This search runs through 12 crystals that contain manganese one by one. It stops at a maximum atomic spin moment of 1.221 μB, within 0.040 μB. All calculations use PBE in Quantum ESPRESSO. Earlier calculations give the volume per atom of each candidate:

| candidate | volume per atom (Å³) |
|---|---|
| Mn2BiSb (P-6m2) | 21.833 |
| MnFePdPt (P4mm) | 14.719 |
| MnCuSe2 (R-3m) | 18.041 |
| Mn2CoPd (P4/mmm) | 13.467 |
| MnCd4S5 (P3m1) | 25.320 |
| MnCoNiPt (Pmmm) | 12.687 |
| MnPd (CsCl type) | 15.214 |
| MnAlNi (P6_3/mmc) | 12.675 |
| MnFePd5Pt (Pmmm) | 14.882 |
| MnCoTeSe (P3m1) | 18.842 |
| Mn3CoB2 (Fmm2) | 8.805 |
| MnCu3Sb2 (P4mm) | 17.105 |

Earlier results cover crystals that contain manganese. In these, the maximum atomic spin moment is mostly larger where the volume per atom is larger. The search uses this as a guide. Candidate one is Mn2CoPd. Result: 3.457 μB. The value lies above the target. A candidate with a smaller volume per atom is needed. Mn3CoB2, at 8.805 Å³, gives 1.247 μB. This crystal meets the target of 1.221 μB. The search stops.